Goal: a lattice parameter a of 5.38 Å, within 0.06 Å. Candidates: 13 crystals of space group Pca2_1. Method: PBEsol in VASP, one candidate per run.

Each candidate has a known mean atomic mass, as follows:

| candidate | mean atomic mass (u) |
|---|---|
| InAlN2 | 42 |
| CuSnO3 | 46 |
| TiSe2 | 69 |
| MgSnO3 | 38 |
| HfO2 | 70 |
| LiGeNO | 27 |
| PdPtS4 | 72 |
| BeSiN2 | 16 |
| PdPtSe4 | 103 |
| ZrHfO4 | 56 |
| HfSe2 | 112 |
| PdPtTe4 | 135 |
| ZrS2 | 52 |

We use a trend from earlier results. In crystals of space group Pca2_1, the lattice parameter a is mostly larger when the mean atomic mass is higher.

We calculate TiSe2 first. It gives 6.33 Å. Above the target. Next candidate: BeSiN2, with a lower mean atomic mass of 16 u. Result: 4.98 Å. A straight line through the last two results reaches the target at a mean atomic mass near 32 u. The closest candidate still left is LiGeNO (27 u), which gives 5.40 Å. So the search ends with this crystal, close enough to 5.38 Å.